For GaSe (P-6m2), we look for the strain along [11-20] under uniaxial stress at which the volume per atom comes to 24.831 Å³, within 0.020 Å³. Each run is a calculation with PBE+D3(BJ) in GPAW. Calculations are available only at the following settings: -1.2, 0, +1.2 and +2.4 %.

Our starting point is 0 %, which gives 24.540 Å³.

The value so far is too low. Since stretching a crystal usually gives it more volume, the next setting should lie on the side this indicates, so we try +1.2 %. It gives 24.686 Å³.

A linear estimate from the last two runs puts the target at about +2.4 %. The nearest setting we can use is +2.4 %, and it gives 24.822 Å³.

The search therefore ends after three runs, since the result is within the tolerance.